The question here is at which biaxial strain in the (001) plane the mean nearest-neighbour distance of LiMg2Pt (Heusler) reaches 2.7516 Å, to within 0.0007 Å. We answer it with PET-OMAD-S calculations in UPET 0.3.1. Keep in mind that the search is limited to the settings -1, -0.5, 0, +0.5 and +1 %, because runs can only be carried out at these.

A first run at +0.5 % returns 2.7580 Å. The result so far is too high. Since stretching a crystal usually moves its atoms apart, the next setting should lie on the side that corrects this, so we ran 0 %, which gave 2.7545 Å.

A linear estimate from the last two runs puts the target at roughly -0.41 %. The nearest setting available is -0.5 %, and the run there yields 2.7512 Å. This meets the target within the tolerance, and the search stops here. All together, three runs were made.